The goal is a gap between filled and empty levels of 1.8 eV, within 0.1 eV, among 12 germanium-doped crystals that contain carbon. Each candidate is calculated in turn, using r2SCAN in the unnamed plane-wave code. Earlier calculations give the change in volume per atom of each candidate, listed below.

| candidate | crystal structure | defect | change in volume (%) |
|---|---|---|---|
| SrB2C2 | I4/mcm | Ge-doped, cell of 40 atoms | 3.22 |
| MnCN2 | R-3m | Ge-doped, cell of 32 atoms | 5.15 |
| SiC | P3m1 | Ge-doped, cell of 70 atoms | 2.31 |
| Sc4C3 | I-43d | Ge-doped, cell of 28 atoms | 5.41 |
| CdCN2 | R-3m | Ge-doped, cell of 64 atoms | 1.54 |
| MgCN2 | R-3m | Ge-doped, cell of 64 atoms | 3.61 |
| Si3C5 | P-43m | Ge-doped, cell of 64 atoms | 2.61 |
| CaC2 | C2/m | Ge-doped, cell of 72 atoms | 1.32 |
| CuCSN | R3m | Ge-doped, cell of 52 atoms | 1.25 |
| Si4SnC5 | R3m | Ge-doped, cell of 70 atoms | 0.39 |
| Si2CN4 | Aea2 | Ge-doped, cell of 28 atoms | −2.18 |
| SiC2N4 | Pn-3m | Ge-doped, cell of 56 atoms | −2.95 |

Guiding the search is a trend seen earlier in germanium-doped crystals that contain carbon, whose members with a larger change in volume per atom mostly show a smaller gap between filled and empty levels.

1. First up is Ge-doped Sc4C3: 0.4 eV.
2. With the result too low, we turn to Ge-doped SiC, which has a smaller change in volume per atom (2.31 %). Result: 1.8 eV.

The search is therefore over: this crystal meets 1.8 eV.